The question is: what strain along [11-20] under uniaxial stress brings the mean nearest-neighbour distance of SiC (R3m) to 1.8726 Å, to within 0.0010 Å? The calculations use PBE in the unnamed code. Runs can be done at -3, -2, -1 and 0 %, and at no other setting.

We start at 0 %. The result is 1.8953 Å.
At this point the result is too high. It is known that stretching a crystal usually moves its atoms apart. Applying this, the next setting is -2 %, and the run gives 1.8795 Å.
A straight line through the last two runs reaches the target at about -2.9 %. The nearest available setting is -3 %, and it gives 1.8719 Å.
This lies within the tolerance around the target, and the search is complete after three runs.